### The biaxial strain in the (010) plane at which Ta2O5 (Cmmm) reaches a chosen band gap

Problem: find the biaxial strain in the (010) plane for which the band gap of Ta2O5 (Cmmm) is 2.16 eV, within 0.01 eV. Method: calculations with LDA, carried out in Quantum ESPRESSO 7.5. Only the settings -1.5, -1, -0.5 and 0 % are available for the runs, so the answer has to be one of these.

A first run is made at 0 %, and it gives 2.12 eV. Next comes -1 %, which gives 2.19 eV. It is chosen because the first run, made at the extreme setting, gave a value that was too low, so only settings on the opposite side are left to try.

A straight line through the last two runs reaches the target at about -0.57 %. The nearest available setting is -0.5 %, which gives 2.16 eV. No more runs are needed, since this result is within the tolerance of the target.

The table below lists every run described above, in the order in which it was made.

```
strain (%)  band gap (eV)
0                    2.12
-1                   2.19
-0.5                 2.16
```